Finding the pressure that gives CdTe (zinc blende) a set minimum direct gap

We calculate the minimum direct gap of CdTe (zinc blende) with PBE in GPAW at several values of the pressure until it equals 0.686 eV within 0.010 eV. The search is restricted to the settings 0, 1, 2 and 4 GPa.

The run at 0 GPa comes out at 0.611 eV. With the extreme setting the value is too low, which leaves settings on one side only. 1 GPa comes next and gives 0.688 eV. The target of 0.686 eV is met within the tolerance, and the search stops here.